## Screening films that contain arsenic by electron affinity

Which of 11 films that contain arsenic has an electron affinity of 3.95 eV, to within 0.06 eV? The electron affinity is calculated with PBE in CP2K, one candidate at a time. Before these calculations, each structure was relaxed using PBEsol. From earlier calculations, the candidates have the following values of band gap.

| candidate | crystal structure | film | band gap (eV) |
|---|---|---|---|
| Al3Ga2As3P2(11-20) | R3m | 5.9 Å | 0.317 |
| AlGaIn3As5(010) | Cm | 8.4 Å | 1.050 |
| Al5Sb4As(11-20) | R3m | 4.3 Å | 1.509 |
| GaInAsN(11-20) | P3m1 | 3.8 Å | 1.799 |
| Al5As3P2(010) | Cm | 5.9 Å | 0.295 |
| GaInSbAs(11-20) | R3m | 4.3 Å | 1.252 |
| ZnGeAs2(11-20) | R3m | 4.0 Å | 1.041 |
| Ga3SbAs2(100) | I-4m2 | 8.2 Å | 0.672 |
| ZnCdAsI(11-20) | R3m | 4.4 Å | 2.450 |
| AlAuAsBr(010) | Cc | 18.2 Å | 1.695 |
| Ga2SbAs(11-20) | R3m | 10.4 Å | 0.605 |

For films that contain arsenic, earlier results link a larger band gap with a smaller electron affinity in most cases. That trend steers the choice of candidate.

The first candidate is ZnCdAsI(11-20), with an electron affinity of 3.16 eV. Since the value is too low, Al5Sb4As(11-20) is chosen for its smaller band gap of 1.509 eV. Its result is 3.77 eV. A straight line through the last two results puts the target at a band gap of about 1.231 eV. Of those left, GaInSbAs(11-20) comes nearest (1.252 eV) and gives 3.60 eV. For GaInSbAs(11-20), the result moved away from the target rather than towards it. Band gap is therefore not the whole story. The search continues. Since the value is too low, ZnGeAs2(11-20) is chosen for its smaller band gap of 1.041 eV. Its result is 4.33 eV. A straight line through the two latest results meets the target at a band gap of about 1.151 eV. AlGaIn3As5(010) (1.050 eV) is the nearest still untried, and it gives 3.94 eV. That result meets the target of 3.95 eV, and the search stops after five runs.